**Selecting among crystals that contain phosphorus a crystal with a chosen Young's modulus**

The task is to find, among 10 crystals that contain phosphorus, a crystal whose Young's modulus is 353.0 GPa, allowing a deviation of 4.0 GPa. We calculate the candidates one after another with PBEsol in VASP.

The table below lists the mean nearest-neighbour distance of each candidate, as known from earlier calculations.

```json
[
  {"candidate": "BaCa2AsP", "structure": "P4mm", "mean nearest-neighbour distance (Å)": 2.843},
  {"candidate": "Al2In3P5", "structure": "R3m", "mean nearest-neighbour distance (Å)": 2.443},
  {"candidate": "Al3BAsP3", "structure": "Pmm2", "mean nearest-neighbour distance (Å)": 2.265},
  {"candidate": "K2Mg2SbP", "structure": "P4mm", "mean nearest-neighbour distance (Å)": 2.981},
  {"candidate": "In3SbP2", "structure": "Imm2", "mean nearest-neighbour distance (Å)": 2.589},
  {"candidate": "Zn6P3IBr2", "structure": "P31m", "mean nearest-neighbour distance (Å)": 2.367},
  {"candidate": "In3AsP2", "structure": "Imm2", "mean nearest-neighbour distance (Å)": 2.559},
  {"candidate": "B4AsP3", "structure": "I-42m", "mean nearest-neighbour distance (Å)": 1.969},
  {"candidate": "AlGaIn2P4", "structure": "P3m1", "mean nearest-neighbour distance (Å)": 2.409},
  {"candidate": "Mg2AsP7", "structure": "P1", "mean nearest-neighbour distance (Å)": 2.279}
]
```

To choose among the candidates, we can draw on earlier results for crystals that contain phosphorus. In these, crystals with a larger mean nearest-neighbour distance mostly have a lower Young's modulus. To begin with, we calculate Mg2AsP7 and find a Young's modulus of 88.7 GPa. Because this is too low, the next run is for B4AsP3, a crystal with a smaller mean nearest-neighbour distance (1.969 Å). It yields 350.5 GPa. With this result we have found the crystal we were looking for, and no further candidates need to be examined.